A screen of crystals of the NiAs type for a target density

Our target is a density of 7.907 g/cm³, within 0.200 g/cm³, among 8 crystals of the NiAs type. Candidates are calculated one at a time with CHGNet 0.3.0 in the chgnet package. The table below gives the mean atomic mass of each candidate, which is known beforehand.

| candidate | mean atomic mass (u) |
|---|---|
| CuSn | 91.1 |
| RhSn | 110.8 |
| CrTe | 89.8 |
| CoSn | 88.8 |
| HfC | 95.3 |
| AlAs | 51.0 |
| TcN | 55.5 |
| IrSn | 155.5 |

Earlier results for crystals of the NiAs type show that those with a higher mean atomic mass mostly have a higher density, and we use this to guide the choice among them.

1. We begin with CrTe, whose density comes out at 6.426 g/cm³.
2. This is too low, so we turn to a crystal with a higher mean atomic mass: HfC, whose mean atomic mass is 95.3 u. It gives 11.957 g/cm³.
3. The value lies above the target, so we move to CuSn, whose lower mean atomic mass of 91.1 u should help. It gives 7.794 g/cm³.

The result falls within the tolerance, so this is the crystal the search was after.